The aim is to find the thickness of a film with (11-20) faces giving MgZn2O3 (P3m1) a minimum direct gap of 2.12 eV, accurate to 0.01 eV. Each run is an r2SCAN+D3(BJ)-ATM calculation in the unnamed plane-wave code. Any answer must be taken from the settings that can actually be run, which are 4.9, 6.5, 8.2 and 9.8 Å.

Starting at 4.9 Å, the result is 2.35 eV. With the first run at the end of the available range and its result too high, the search can only move one way. Next is 6.5 Å, which gives 2.28 eV. The direction was right but the step too short. A run further on, at 8.2 Å, gives 2.18 eV. Right direction, not far enough: the next run goes on to 9.8 Å and gives 2.12 eV. The result lies within the tolerance, which ends the search after four runs.